Screening sheets that contain iodine for a target maximum atomic spin moment

Which of 8 sheets that contain iodine has a maximum atomic spin moment of 3.043 μB, within 0.020 μB? We calculate the maximum atomic spin moment one candidate at a time with r2SCAN in VASP. Each candidate's mean nearest-neighbour distance, taken from earlier calculations, is listed in the table.

```
candidate      mean nearest-neighbour distance (Å)
Cr2IBr3Cl2                                    2.46
MgFeI2BrCl                                    2.65
Cr2I3Br3                                      2.60
CrI3                                          2.74
Cr2I2Br3Cl                                    2.51
FeI2                                          2.83
Mg2Fe2I5BrCl2                                 2.67
MgFeI3Cl                                      2.70
```

Guided by earlier results, in which sheets that contain iodine with a larger mean nearest-neighbour distance mostly show a larger maximum atomic spin moment, the search proceeds accordingly.

Mg2Fe2I5BrCl2 is tried first, with a maximum atomic spin moment of 3.534 μB. This is too high, so a crystal with a smaller mean nearest-neighbour distance follows: Cr2IBr3Cl2 (2.46 Å), giving 3.047 μB. This is the crystal sought, found after two runs.